## The formation energy across crystals that contain vanadium: a search for a set value

Which of 12 crystals that contain vanadium has a formation energy of -1.7939 eV/atom, within 0.1000 eV/atom, is determined by calculating the formation energy of one candidate at a time with PBE in Quantum ESPRESSO. The candidates and their known mean atomic mass are listed below.

| candidate | structure | mean atomic mass (u) |
|---|---|---|
| V2MnAuO7 | C2 | 42.3 |
| Na2VF6 | P-3m1 | 23.4 |
| Zr2HfVN4 | Pmm2 | 58.5 |
| VSO5 | Pnma | 23.3 |
| VAlBi | P3_112 | 95.6 |
| NbV | Cmmm | 71.9 |
| V4MoN5 | R-3m | 37.0 |
| VWGe4 | P4/mmm | 87.6 |
| V4AlC3 | P6_3/mmc | 33.3 |
| TiVO4 | Imm2 | 27.1 |
| VWSi2C4 | P3m1 | 42.4 |
| Zr3VB4 | Pm | 46.0 |

For crystals that contain vanadium, earlier results indicate that the formation energy is mostly higher where the mean atomic mass is higher. This trend is used to select the next candidate.

The first candidate is VWSi2C4, with a calculated formation energy of 0.1820 eV/atom. Since the value exceeds the target, the search moves to a lower mean atomic mass and takes VSO5 (23.3 u). Its result is -1.7246 eV/atom. This lies within the tolerance, which identifies this crystal as the one sought.